Searching crystals that contain magnesium for a wanted minimum direct gap

The question is which of 10 crystals that contain magnesium has a minimum direct gap of 2.7 eV, to within 0.1 eV. To answer it, we calculate the minimum direct gap candidate by candidate, using PBEsol in GPAW.

Before we start, the table shows the known mean atomic mass of every candidate.

```
candidate          mean atomic mass (u)
Mg3CdSn2O8 (Imm2)                  39.3
Mg4Ta2Se9 (P-3c1)                  78.0
KMgBi (P4/nmm)                     90.8
Mg5HgTe2Se3S (Cm)                  70.5
Mg2SnH2O5 (Imm2)                   24.9
Cs2Mg2SbP (P4mm)                   77.9
Mg4TiN4 (P-43m)                    22.3
MgAl2Se4 (I-42m)                   56.3
MgCdTeS (R3m)                      74.1
MgZnCd2O4 (Amm2)                   47.3
```

For crystals that contain magnesium, a higher mean atomic mass mostly goes with a smaller minimum direct gap, as earlier results show. That helps us decide which candidate to try.

We start with KMgBi. Its minimum direct gap comes out as 0.5 eV. That is too low, so next we try a crystal with a lower mean atomic mass: Mg3CdSn2O8, whose mean atomic mass is 39.3 u. It gives 2.1 eV. Since the result is too low, the next candidate should have a lower mean atomic mass. We take Mg4TiN4 (22.3 u) and get 2.7 eV. This crystal meets the target of 2.7 eV, so no more candidates need to be checked. In total the search took three runs.